BaTi2PbO6 (P4/mmm): band gap as a function of biaxial strain in the (001) plane

The aim was to find the biaxial strain in the (001) plane at which the band gap of BaTi2PbO6 (P4/mmm) reached 2.435 eV, within 0.007 eV. This was determined by calculations with LAK in VASP. The calculations used structures that had previously been relaxed with PBEsol. Only the settings -2.25, -1.5, -0.75 and 0 % were accessible to the calculations.

Starting at 0 %, the calculation gave a value of 2.468 eV.

Because the opening run sat at an extreme of the range and its result exceeded the target, the search continued from the one side left open. Setting -1.5 % was tried next and yielded 2.385 eV.

A linear estimate put the target at approximately -0.60 %. The closest setting that could be used was -0.75 %, where the result was 2.435 eV.

The value was within the tolerance, so the search concluded after three runs.